Which of the films with (110) faces has the wanted ionisation energy

The question is which of 8 films with (110) faces reaches an ionisation energy of 5.3 eV, to within 0.1 eV. Each candidate is calculated separately with LDA, using GPAW. The following table gives the band gap of the candidates, taken from earlier calculations.

| candidate | crystal structure | film | band gap (eV) |
|---|---|---|---|
| Si4SeO7(110) | – | 12 Å, Se at the surface | 2.439 |
| KNa2AgH4(110) | – | 10 Å, Ag at the surface | 0.962 |
| CuPN2(110) | I-42d | 4.6 Å | 1.554 |
| AlAs(110) | zinc blende | 10.0 Å | 0.724 |
| BeSe(110) | zinc blende | 5.4 Å | 1.637 |
| RbKCl2(110) | P4/mmm | 9.4 Å | 4.822 |
| ZnTe(110) | zinc blende | 4.2 Å | 2.281 |
| InAlN2(110) | I-42d | 8.2 Å | 0.974 |

To decide which candidate to try, we use what is known about films with (110) faces. Earlier results show that those with a larger band gap mostly have a higher ionisation energy. Starting with KNa2AgH4(110), we obtain 4.3 eV. The value is short of the target, so a crystal with a larger band gap comes next. For Si4SeO7(110), with 2.439 eV, the result is 6.8 eV. Linear estimate: a band gap of about 1.553 eV. Nearest candidate left: CuPN2(110), with 1.554 eV. Result: 5.9 eV. Linear estimate from the last two results: band gap about 0.964 eV. The nearest remaining candidate, InAlN2(110) at 0.974 eV, gives 5.5 eV. The search ends here without a match. From the results so far and the rule that guided the search, the wanted crystal should have a band gap between 0.962 eV and 0.974 eV. None of the untried candidates falls in that range. The closest result was that of InAlN2(110), at 5.5 eV.